This report tracks a search among 13 crystals of space group I4/mmm for a density of 20.582 g/cm³ within 0.600 g/cm³, using PBE in GPAW, one candidate per run.

Each candidate's mean atomic mass is known beforehand:

| candidate | mean atomic mass (u) |
|---|---|
| MnCo2Ni | 57.87 |
| BeAu2 | 134.32 |
| Y2AlN3 | 41.14 |
| Y2GaN3 | 48.26 |
| Ga2Fe9Si | 55.84 |
| Pt | 195.08 |
| TaW6 | 183.43 |
| Y2InN3 | 55.78 |
| K5Sr2Bi3 | 99.77 |
| Li3Zn | 21.55 |
| CrSi2 | 36.06 |
| In2Ag | 112.50 |
| Li2PdI6 | 97.97 |

The choice is guided by earlier results for crystals of space group I4/mmm: there, a higher mean atomic mass mostly means a higher density.

Starting with Li3Zn, we obtain a density of 2.163 g/cm³. The value falls short, so we choose a higher mean atomic mass. Pt, with 195.08 u, gives 20.517 g/cm³. This crystal is therefore the one looked for. Search complete after two runs.